This section asks which number of layers gives NbSe2 (P-6m2) a work function of 5.849 eV, within 0.006 eV. Each run is an optB88-vdW calculation in Quantum ESPRESSO. The structures used here come from a prior relaxation with PBE+D3(BJ). The calculations are limited to a fixed set of settings, namely 1, 2, 3 and 5 layers.

At 2 layers, the starting point, the result is 5.818 eV. Since the result is too low and the direction is not yet known, a second run at 3 layers is needed. It yields 5.822 eV.

We are heading in the right direction but are not there yet. A run at 5 layers, further along, gives 5.849 eV. With the result inside the tolerance around the target of 5.849 eV, the search is complete.